# Finding the strain along [100] under uniaxial stress that gives Zn2Hg2TeSe3 (Pm) the wanted uniaxial stress

The question here is what strain along [100] under uniaxial stress brings the uniaxial stress of Zn2Hg2TeSe3 (Pm) to -1.38 GPa, to within 0.20 GPa. Calculations with PBEsol in the unnamed code answer it. For this check, the available settings are -2.4, -1.2, +1.2 and +2.4 %, so the answer has to come from one of those.

Starting at -2.4 % gives -1.80 GPa. The value so far is too low. Since more stretching needs more tensile stress, the next run goes to +1.2 %, which gives 0.92 GPa. The results at -2.4 % and +1.2 % bracket the target. The run at -1.2 %, which lies between them, gives -0.91 GPa. Between -2.4 % and -1.2 % there is no other setting, and the target of -1.38 GPa sits between their results. Neither is within the tolerance. The nearer one is -2.4 %, giving -1.80 GPa. Drawing a straight line between the two gives about -1.8 % for the target.